The target is a minimum direct gap of 1.28 eV, within 0.10 eV. The candidates are 12 crystals that contain indium. One candidate at a time is calculated with HSE06@PBE in GPAW 26.7.0. The structures used here come from an earlier relaxation with r2SCAN.

The candidates and their known mean atomic masses are listed below.

```
candidate	structure	mean atomic mass (u)
InS	Pnnm	73
Al3In3Sb5As	Pmm2	92
AlInAs2	R3m	73
AlInAsP	Pmm2	62
AlIn3As4	Pm	84
In2CdO4	spinel	58
Al5InP6	C222	36
AlInSbAs	Pmm2	85
Al3Ga2InP6	Pm	43
Cs3RbLi2In2Cl12	R3m	58
Cs2NaInCl6	Fm-3m	62
AlIn2N3	P3m1	50
```

For crystals that contain indium, the mean atomic mass and the minimum direct gap tend to move in opposite directions. A higher mean atomic mass usually means a smaller minimum direct gap. The search uses this pattern. Candidate one is AlIn3As4. The calculated value is 0.81 eV. The result falls short. Next comes AlInAs2, with a lower mean atomic mass of 73 u. The calculation gives 1.21 eV. This crystal meets the target of 1.28 eV. The search ends here.